The question was at which biaxial strain in the (001) plane the minimum direct gap of GaP (zinc blende) would reach 1.37 eV, within 0.03 eV, and we answered it with PBE calculations in VASP. Only the settings 0, +1.2, +2.4 and +3.6 % are admissible for the calculations.

Our first try was at +3.6 %, which came out at 1.02 eV. That first run, at the outermost setting, gave a value that was too low. Nothing lay past it, so we went the other way to +1.2 %, and the result was 1.39 eV. That landed within the tolerance, which ended the search.